## Finding the strain along [110] under uniaxial stress that gives Cu2S (P4_32_12) a chosen transverse strain

The question here is at which strain along [110] under uniaxial stress the transverse strain of Cu2S (P4_32_12) reaches 0.303 %, to within 0.040 %. We answer it with PET-OMat-S calculations in UPET. The calculations can only be run at the following settings: -1, -0.5, +0.5 and +1 %.

To start, we try +1 %, which gives -0.403 %. The result so far is too low. Since a crystal that is stretched in one direction usually shrinks across it, the next setting should lie on the side that corrects this, so we ran -0.5 %, which gave 0.225 %. We are closer but not there yet. Continuing in the same direction to -1 %, we find 0.438 %. The search ends without a setting that meets the target. The target of 0.303 % lies between the results for -1 % and -0.5 %, which are neighbouring settings, but neither result is within the tolerance. The closer of the two is -0.5 %, with 0.225 %. A straight line between the two results reaches the target at about -0.68 %.